Search over biaxial strain in the (001) plane for BaZrO3 (cubic perovskite), target density 6.22 g/cm³ within 0.02 g/cm³, using AM05 in Quantum ESPRESSO. The settings are limited to 0, +1.5, +3 and +4.5 %.

Run 1, at +3 %, gives 5.95 g/cm³. So far the value is too low. It is known that stretching a crystal usually lowers its density, so the next run uses 0 % and gives 6.22 g/cm³. The target of 6.22 g/cm³ is met within tolerance, so the search stops here.